Calculations with PBEsol in VASP 6.6.1 are performed on one candidate at a time to find which of 13 crystals that contain titanium has a formation energy of −1.4616 eV/atom, within 0.0900 eV/atom. For each candidate, the mean nearest-neighbour distance obtained in earlier calculations is given in the table below.

| candidate | structure | mean nearest-neighbour distance (Å) |
|---|---|---|
| Ti2MoCN2 | Imm2 | 2.098 |
| Zr3Ti5N4 | Amm2 | 2.108 |
| HfTi3TaN5 | R3m | 2.139 |
| TiNb3Co8 | P-4m2 | 2.459 |
| ZrTiMoC | P-6m2 | 2.346 |
| Ti5NbAl2C4 | P3m1 | 2.227 |
| Zr3Ti5Si8 | Pm | 2.511 |
| TiGeO4 | Cmmm | 1.912 |
| Ti4Pd3Ir | P4/mmm | 2.690 |
| HfTiPb2O6 | R3m | 2.061 |
| Ti4Nb4Si5Ge3 | Pm | 2.572 |
| Ti2CuPt | P4mm | 2.611 |
| TiMo3CN3 | P3m1 | 2.145 |

Among crystals that contain titanium, a larger mean nearest-neighbour distance has been found in earlier results to go mostly with a higher formation energy, and the selection was guided accordingly.

A value of −0.2565 eV/atom is found for the first candidate, ZrTiMoC. This result is too high, so a crystal with a smaller mean nearest-neighbour distance is taken next: TiGeO4, with a mean nearest-neighbour distance of 1.912 Å. It gives −2.4637 eV/atom. Linear estimation based on the previous two results points to a mean nearest-neighbour distance of about 2.109 Å. Accordingly, Zr3Ti5N4, with 2.108 Å, is calculated next, giving −1.4161 eV/atom. This crystal is therefore the one that was sought, and the search was concluded after three runs.